This entry records a search among 12 crystals that contain silicon for a formation energy of -0.85 eV/atom, within 0.09 eV/atom. I run PBE in Quantum ESPRESSO for one candidate at a time. The mean nearest-neighbour distance of each candidate is known from earlier calculations:

| candidate | structure | mean nearest-neighbour distance (Å) |
|---|---|---|
| SnSiO4 | I-4 | 1.691 |
| Si3C | R3 | 1.943 |
| Ni3PdSi4 | Pm | 2.323 |
| Si3Ge5Pb2 | R3m | 2.516 |
| W2MoSiC2 | Amm2 | 2.256 |
| Si3GeO8 | C2/m | 1.787 |
| PdIrSi | P-62m | 2.431 |
| SrMg2Si2 | P-3m1 | 2.822 |
| MgSiN2 | P3m1 | 1.794 |
| Rh6SiGe | P4/mmm | 2.673 |
| Ca2Si | antifluorite | 3.102 |
| MgSiN2 | R-3m | 1.999 |

I rely on a trend seen in earlier results for crystals that contain silicon: those with a larger mean nearest-neighbour distance mostly have a higher formation energy.

1. Starting with Rh6SiGe, I obtain a formation energy of -0.27 eV/atom.
2. The result is too high. Next is Ni3PdSi4, whose mean nearest-neighbour distance is smaller at 2.323 Å, and it gives -0.48 eV/atom.
3. Drawing a straight line through the two most recent results, the target corresponds to a mean nearest-neighbour distance of roughly 1.706 Å. Of the candidates left, SnSiO4 (1.691 Å) is nearest, and its result is -2.00 eV/atom.
4. The last two results define a straight line that reaches the target at a mean nearest-neighbour distance of about 2.169 Å. Of the candidates not yet calculated, W2MoSiC2 (2.256 Å) is closest, and its result is -0.03 eV/atom.
5. Going by a straight line through the last two results, the target lies near a mean nearest-neighbour distance of 2.021 Å. The closest remaining candidate is MgSiN2 (R-3m), at 1.999 Å, which gives -0.89 eV/atom.

I stopped here, since this crystal fits the target of -0.85 eV/atom.